## Selecting among crystals that contain oxygen by density

This section searches 10 crystals that contain oxygen for a density of 5.34 g/cm³, with a tolerance of 0.20 g/cm³. The calculations use r2SCAN in the unnamed code and proceed candidate by candidate.

The following table gives the known mean atomic mass of each candidate.

```
candidate         structure  mean atomic mass (u)
LaNbO4               I4_1/a                 49.30
Ca2ZrSnO6             Fm-3m                 38.61
TiBiO3     cubic perovskite                 60.97
Sr2ZnWO6               I4/m                 52.05
CuCNO                P6_3mc                 26.39
Re3MoO12             P4/mmm                 52.91
CsLaHf2O6              Amm2                 72.48
Ba2YCu3O7              Pmmm                 51.25
SrO               rock salt                 51.81
Na3InO2                Pmmm                 35.96
```

Among crystals that contain oxygen, a higher mean atomic mass has mostly gone with a higher density in earlier results. The search uses this to choose among the candidates.

The first candidate is TiBiO3. Its density comes out as 8.29 g/cm³. Too high a result points to a crystal with a lower mean atomic mass. The choice is Na3InO2, with 35.96 u. It yields 3.51 g/cm³. A straight line through the last two results puts the target at a mean atomic mass of about 45.53 u. Among the remaining candidates, LaNbO4 comes nearest with 49.30 u, and it gives 5.78 g/cm³. This is too high, so a crystal with a lower mean atomic mass comes next. It is Ca2ZrSnO6, with a mean atomic mass of 38.61 u, and it gives 4.78 g/cm³. After four runs, the search has not found the wanted crystal. The results and the guiding rule place its mean atomic mass between 38.61 u and 49.30 u, with 5.34 g/cm³ as the aim. No untried candidate falls in this interval. The nearest value came from LaNbO4, with 5.78 g/cm³.